Selection among crystals of the CsCl type that contain nickel by elastic constant C12

This memo records a search among 8 crystals of the CsCl type that contain nickel for an elastic constant C12 of 135.50 GPa within 2.00 GPa, calculating one candidate at a time with MACE-MPA-0 in MACE. Candidate formation energies from earlier calculations are tabulated below.

| candidate | formation energy (eV/atom) |
|---|---|
| AlNi | -0.659 |
| GaNi | -0.368 |
| TiNi | -0.352 |
| MnNi | -0.072 |
| NiSi | -0.282 |
| ZnNi | -0.241 |
| NiGe | -0.047 |
| InNi | -0.097 |

Earlier results for crystals of the CsCl type that contain nickel show that a higher formation energy mostly goes with a lower elastic constant C12. This guides the choice among crystals of the CsCl type that contain nickel.

NiGe is calculated first. Its elastic constant C12 is 109.44 GPa.

To raise the value, a crystal with a lower formation energy is taken: NiSi, at -0.282 eV/atom. Its result is 166.08 GPa.

A straight line through the last two results places the target at a formation energy of about -0.155 eV/atom. Of the remaining candidates, InNi is nearest, at -0.097 eV/atom, and gives 105.84 GPa.

Joining the last two results by a straight line gives a formation energy of roughly -0.188 eV/atom for the target. The closest candidate left is ZnNi, with -0.241 eV/atom. It gives 135.69 GPa.

This crystal satisfies the requirement, so no further candidates are checked. Total: four runs.